At which strain along [0001] under uniaxial stress does the volume per atom of SiGe (R-3m) reach 21.07 Å³, within 0.01 Å³? Calculations with LDA in GPAW 26.7.0 answer this. A run can be set up at 0, +0.5, +1 and +1.5 %, but not at any other setting.

The first setting is +0.5 %, and it gives 21.01 Å³. The current result is too low, and stretching a crystal usually gives it more volume. The search therefore continues with +1 %, which gives 21.08 Å³. That meets the target within the tolerance, so the search finishes with two runs.